The aim is the pressure at which ZrHfC2O8 (I-4m2) has an effective electron mass of 1.639 mₑ, to within 0.004 mₑ. Calculations use PBEsol in GPAW. The choice is limited to 0, 1.5, 3 and 6 GPa, since calculations are possible at these settings and at no others.

The first run, at 0 GPa, gives 1.681 mₑ.

The first run used the setting at one end of the range, and its result was too high. Only settings on one side remain, so the next run used 1.5 GPa, which gave 1.659 mₑ.

A straight line through the last two runs reaches the target at about 2.9 GPa. The nearest available setting, 3 GPa, gives 1.637 mₑ.

Since the result is within the tolerance, the search ends.